# Choosing the strain along [11-20] under uniaxial stress for a target volume per atom in LiTaO3 (R3c)

Our goal here: a volume per atom of 10.738 Å³ for LiTaO3 (R3c), within 0.010 Å³, by choosing the right strain along [11-20] under uniaxial stress. All runs are done with PBE in the unnamed code. Runs can only be done at the following settings: -1.5, -0.75, 0, +0.75 and +1.5 %.

The first setting is 0 %, which gives 10.832 Å³. It helps to remember that stretching a crystal usually gives it more volume. Our value is too high, so -0.75 % is the next setting on the right side, and it gives 10.784 Å³. Fitting a straight line to the last two points gives about -1.47 %. The closest setting we can use is -1.5 %, with a result of 10.737 Å³. The result lies within the tolerance, which completes the search.